# Share of Ta replaced by Pb required for a target lattice parameter c in TaNbC (P3m1)

The question was at which share of Ta replaced by Pb the lattice parameter c of TaNbC (P3m1) reached 4.932 Å, within 0.006 Å. It was answered with PBEsol calculations in GPAW 26.7.0. Runs were available for 0, 11.11, 16.67 and 25 %, and only for these.

At 11.11 %, the starting point, the result was 4.978 Å. Since the result was too high and a single run gave no direction, a second run followed at 16.67 %. The result was 5.026 Å.

The last step went the wrong way, so 0 %, on the other side, was run next. It gave 4.935 Å. The search ended here, since the result was within the tolerance.

Every run mentioned above appears in the table that follows, ordered as it was carried out.

| share replaced (%) | c (Å) |
|---|---|
| 11.11 | 4.978 |
| 16.67 | 5.026 |
| 0 | 4.935 |